Among 11 crystals of space group P4/mbm that contain oxygen, one with a band gap of 1.9 eV, within 0.1 eV, was sought. Candidates were calculated one after another with PBEsol, using VASP 6.6.1. Earlier calculations had given the formation energy for each candidate, listed in the table below.

```
candidate  formation energy (eV/atom)
SrZrO3                          −3.40
Sr2ZrTiO6                       −3.34
LiNbO3                          −2.58
SrHfO3                          −3.50
Sr2ZrHfO6                       −3.46
MoTeO6                          −1.42
Sr2HfTiO6                       −3.39
CrWO6                           −1.74
CrMoO6                          −1.63
AgSbO3                          −0.96
Sr2TaGaO6                       −2.86
```

In earlier results for crystals of space group P4/mbm that contain oxygen, those with a higher formation energy tended to have a smaller band gap. Candidates were chosen with this in mind.

SrHfO3 was calculated first. Its band gap was 3.6 eV.

Too high. The search moved to a higher formation energy and chose LiNbO3, at −2.58 eV/atom, which gave 1.7 eV.

A linear estimate from the last two results placed the target near a formation energy of −2.68 eV/atom. The closest candidate left was Sr2TaGaO6, with −2.86 eV/atom, which gave 1.6 eV.

The value for Sr2TaGaO6 ran against the rule of thumb. The formation energy was therefore not the only factor. Since the value fell short of the target, the next candidate was Sr2ZrTiO6, with a lower formation energy of −3.34 eV/atom. Its result was 2.0 eV.

As this crystal met the target of 1.9 eV, it was taken as the result of the search.